### Target transverse strain of YGa2 (P6/mmm): scan over strain along [0001] under uniaxial stress

The task was to find the strain along [0001] under uniaxial stress at which the transverse strain of YGa2 (P6/mmm) reached 0.394 %, within 0.070 %. This was answered with calculations using MACE-MPA-0 in MACE. Calculations were possible only at -3, -1.5, +1.5 and +3 %, so the search was restricted to these settings.

A first run was made at −3 %. It gave 0.765 %.
The value at that point was too high. Since a crystal that is stretched in one direction usually shrinks across it, the next run used +1.5 %, which gave −0.309 %.
A linear estimate from the last two runs put the target at about −1.4 %, so we ran at −1.5 %, the closest setting available. It gave 0.360 %.
The value fell within the tolerance around the target of 0.394 %, which ended the search.